The band gap is to be 0.54 eV, within 0.06 eV, for one of 10 crystals of two elements. Candidates are calculated singly with PW91, using GPAW 26.7.0. Before these calculations, the structures were relaxed with rev-vdW-DF2. Known values of mean atomic mass for the candidates:

| candidate | structure | mean atomic mass (u) |
|---|---|---|
| SnTe | rock salt | 123.16 |
| MoTe2 | R3m | 117.05 |
| SnTe | NiAs type | 123.16 |
| SnTe | Cmcm | 123.16 |
| GeSe | R3m | 75.80 |
| GaN | P6_3/mmc | 41.87 |
| BN | P-6m2 | 12.41 |
| BAs | P3m1 | 42.87 |
| MoSe2 | P6_3/mmc | 84.63 |
| MoTe2 | P6_3/mmc | 117.05 |

For crystals of two elements, earlier results show the band gap is mostly smaller where the mean atomic mass is higher. That points the way.

The first candidate is GaN. Its band gap comes out at 1.40 eV.

Too high, so GeSe is tried next, with its higher mean atomic mass of 75.80 u. Result: 0.45 eV.

Below target, so the next candidate has a lower mean atomic mass. This is BAs, at 42.87 u, giving 0.51 eV.

This crystal therefore meets the requirement, which ends the search.